At which biaxial strain in the (001) plane does the band gap of AlInAsP (Pmm2) reach 1.728 eV, within 0.030 eV? We answer this with GLLB-SC calculations in GPAW. The crystal structures were relaxed beforehand with PBEsol. Runs are possible only at -4.5, -3, -1.5 and 0 %.

A first calculation at 0 % yields 2.076 eV. The first run used a setting at one end of the range. Its result was too high. Only settings on one side remain, so the next run uses -3 %. It gives 1.745 eV. That is close enough to 1.728 eV. No further runs are needed.